The biaxial strain in the (0001) plane required for a chosen strain normal to the plane in W2Mo (CdI2 type)

Question: at which biaxial strain in the (0001) plane does the strain normal to the plane of W2Mo (CdI2 type) reach −0.779 %, within 0.100 %? We answer it with calculations using EAM in LAMMPS 22 Jul 2025. The available settings are -1.5, -0.75, +0.75 and +1.5 %. There are no runs at any other setting.

At −1.5 %, the result is 1.326 %. We know that a crystal that is stretched in a plane usually gets thinner across it. With the current value too high, that points to −0.75 %, and the run there gives 0.636 %. Draw a straight line through the last two points: it hits the target near +0.79 %. We take +0.75 %, the closest setting, and get −0.587 %. Closer, but not there yet. Further in the same direction, at +1.5 %, we get −1.127 %. So the target of −0.779 % is bracketed by the neighbours +0.75 % and +1.5 %, yet both fall outside the tolerance. That ends the search with no setting found. +0.75 % is closest, giving −0.587 %. On a straight line between the two, the target would sit at about +1.02 %.

The table below repeats each run from the text above, in chronological order.

```
strain (%),normal strain (%)
-1.5,1.326
-0.75,0.636
0.75,-0.587
1.5,-1.127
```